Here I looked for the share of In replaced by Al that gives Y2Sc3In3N8 (Pmm2) a maximum zone-centre vibration frequency of 743.44 cm⁻¹, allowing a deviation of 6.00 cm⁻¹. All runs used r2SCAN in the unnamed plane-wave code. Since the calculations can only be done at 0, 33.3, 66.7 and 100 %, the question really comes down to which of these settings gets closest.

Starting at 66.7 %, the value is 719.81 cm⁻¹. Too low so far. To see which way the value moves, a second run was made at 100 %, with the result 743.35 cm⁻¹. Since this is within the tolerance, the search is finished, with two runs in total.